For NbMoN2 (P-6m2), we want a mean nearest-neighbour distance of 2.209 Å (within 0.001 Å) and ask which share of Nb replaced by Hf gives it. Calculations with PET-OMat-S in UPET were used to find out. The calculations could be done at 0, 33.3, 66.7 and 100 % only.

We started at 0 % and got 2.202 Å. The value from the first run, at the extreme setting, was too low. With only one direction left to go, we moved on to 33.3 %. This run gave 2.203 Å. The last step went the right way but not far enough, so we went on to 66.7 %. It gives 2.205 Å. Since the last step helped but did not reach the target, we continued to 100 %, which gives 2.210 Å. This meets the target of 2.209 Å within the tolerance, which ends the search.